The aim is to find the pressure at which the minimum direct gap of RbLuAsI (R3m) reaches 2.005 eV, within 0.010 eV. Calculations with PBE in ABINIT answer this. All calculations start from structures that PBEsol had already relaxed. Calculations could be carried out at 0, 1, 2 and 4 GPa and at no other settings.

We begin at 4 GPa. The result is 1.793 eV.
Since the first setting lies at one end of the range, a result that is too low leaves only one side open. The search moves to 2 GPa. This run gives 1.932 eV.
The last two runs suggest, on a straight line, a setting of about 0.9 GPa. The closest available choice is 1 GPa, which gives 2.006 eV.
The result falls within the tolerance. In total, the search took three runs.